The task is to find the pressure at which NbMoN2 (P-6m2) has a density of 8.614 g/cm³, within 0.010 g/cm³. The runs use PBE in Quantum ESPRESSO. Runs can be made only at 0, 2.5, 5, 7.5 and 10 GPa. Settings in between cannot be run.

First run: 7.5 GPa, giving 8.732 g/cm³. Because pressure raises the density and the current value is too high, the next setting to try is 5 GPa. This yields 8.671 g/cm³. By a linear estimate the target lies near 2.7 GPa. The nearest setting available is 2.5 GPa. Result: 8.608 g/cm³. The target was 8.614 g/cm³. This result is within the tolerance, so the search ends.